To find the thickness of a film with (001) faces at which the mean nearest-neighbour distance of MgSiO3 (C2/m) is 1.707 Å, within 0.001 Å, I ran a series of calculations with PBE in the unnamed plane-wave code. I should add that I can only run the calculations at 5.6, 11.1, 16.7 and 22.2 Å and at nothing in between.

I started at 11.1 Å and got 1.703 Å. This was below the target, but with only one run I could not tell which direction to take, so I tried 16.7 Å next and got 1.705 Å. The value moved toward the target without reaching it, so the next run was at 22.2 Å, further in the same direction, and came out at 1.707 Å. Since this lies within the tolerance, the search was complete after three runs.